Which of the 13 crystals of space group P3m1 that contain carbon has a basal-plane Drude plasma energy of 4.948 eV? A result within 0.100 eV is accepted, and the basal-plane Drude plasma energy is obtained for each candidate separately from PBE calculations in GPAW 26.7.0.

Earlier calculations provide the volume per atom for every candidate, as given in the following table.

| candidate | volume per atom (Å³) |
|---|---|
| NbSiC2 | 12.342 |
| ZrWC | 14.446 |
| MoSi2C3 | 11.256 |
| TiMoC | 12.639 |
| VMoC | 11.775 |
| TiCrC | 11.294 |
| NbAlC2 | 12.516 |
| TiWC | 12.628 |
| TaSi2C3 | 11.779 |
| TaWC | 13.262 |
| WSi2C3 | 11.284 |
| CrMoC | 11.242 |
| HfMoC | 14.236 |

Among crystals of space group P3m1 that contain carbon, a larger volume per atom has mostly been found to go with a lower basal-plane Drude plasma energy. The choice of candidates is guided accordingly. The search is begun with WSi2C3, for which 3.142 eV is obtained. A value below the target calls for a crystal with a smaller volume per atom. The choice falls on CrMoC (11.242 Å³), which yields 5.004 eV. Since the target of 4.948 eV is met within the tolerance, this crystal is taken as the answer.